### Tuning the ionisation energy of TiSn2S6 (single layer) by biaxial strain in its plane

The question is which biaxial strain in its plane gives TiSn2S6 (single layer) an ionisation energy of 6.55 eV, within 0.01 eV. Runs at several settings with PBE in VASP 6.6.1 answer it. For reference, the available settings are 0, +0.75, +1.5 and +2.25 %, and no others.

We begin at 0 %, which gives 6.44 eV.

Since the first run already used the outermost setting and fell short, only one side of the range is left to try. With +1.5 %, the value comes out at 6.55 eV. With this, the target of 6.55 eV is reached within the tolerance, and no further runs are needed.